Finding the biaxial strain in the (010) plane that gives Ti3VSi2Ge2 (Pm) a target mean nearest-neighbour distance

For Ti3VSi2Ge2 (Pm), we search for the biaxial strain in the (010) plane that gives a mean nearest-neighbour distance of 2.4677 Å within 0.0020 Å, using r2SCAN in VASP. The data set contains runs at -2.4, -1.2, 0, +1.2 and +2.4 % only.

At 0 %, the first calculation yields 2.4952 Å. The current value is too high, and stretching a crystal usually moves its atoms apart. The search therefore continues with -1.2 %, where it finds 2.4824 Å.

A straight line through the two latest runs hits the target at roughly -2.6 %. At -2.4 %, the nearest available setting, the result is 2.4678 Å. The result is close enough to the target, and no further run is needed.